Question: at which biaxial strain in the (001) plane does the volume per atom of TiIr2RuO8 (Pmmm) reach 11.128 Å³, within 0.020 Å³? Calculations with PBE in the unnamed plane-wave code are used to answer it. The available settings are restricted to -1, 0, +1 and +2 %.

Run 1 is made at 0 %. Result: 10.803 Å³. So far the result is too low. It is known that stretching a crystal usually gives it more volume. The next setting is therefore +1 %, and it yields 10.964 Å³. A straight line through the two latest results gives about +2.0 %. The nearest setting that can be used is +2 %. It gives 11.129 Å³. The value is within the tolerance. The search ends.